At which biaxial strain in the (0001) plane does the band gap of ZrSiC2 (P3m1) come to 0.49 eV, within 0.04 eV? I tried to answer this with PBEsol calculations in PySCF. The structures themselves come from an earlier relaxation with r2SCAN. I could only run the calculations at -4.5, -3, -1.5 and 0 %, so the answer has to come from those settings.

I began with 0 %, which gives 0.83 eV.

At the edge of the available range, the first setting gives a value above the target. The search is thus restricted to one side. Setting −3 % is tried next and yields 0.25 eV.

The linear estimate from the last two runs is about −1.8 %. The nearest setting I can use is −1.5 %, which gives 0.52 eV.

Since this is within the tolerance, there was no need for another run.